At which thickness of a film with (11-20) faces does the electron affinity of Zn2Cd2TeS3 (P3m1) come to 3.52 eV, within 0.03 eV? Calculations with r2SCAN in the unnamed plane-wave code give the answer. The structures used here are not relaxed with the same method. They were relaxed earlier with PBEsol. Keep in mind that runs exist for 4, 6.1, 8.1 and 10.1 Å only.

Starting at 4 Å, we obtain 3.17 eV. With the first run at the edge of the range and its value too low, there is just one direction left. We continue with 8.1 Å and obtain 3.65 eV. Since the results at 4 Å and 8.1 Å bracket the target, we try 6.1 Å, which lies between them, and get 3.51 eV. The result lies within the tolerance, and no further runs are needed.